## Finding the biaxial strain in the (001) plane that gives TaNbP2 (Pc) a wanted in-plane stress

At which biaxial strain in the (001) plane does the in-plane stress of TaNbP2 (Pc) reach 11.426 GPa, within 1.000 GPa? To answer this, calculations with PBEsol in VASP 6.6.1 are run at several settings. Runs can be made at -3, -1.5, +1.5 and +3 %, but not at values in between or beyond these.

We begin at -3 %, where the calculation yields -13.162 GPa. The result up to this point is too low. It is known that more stretching needs more tensile stress, so the setting has to be shifted accordingly, and with +1.5 % the calculation gives 5.768 GPa. The linear estimate based on the two most recent runs is about +2.8 %. Since +3 % is the nearest setting available, we calculate there and find 11.339 GPa. That is within the tolerance around the target of 11.426 GPa, which brings the search to an end.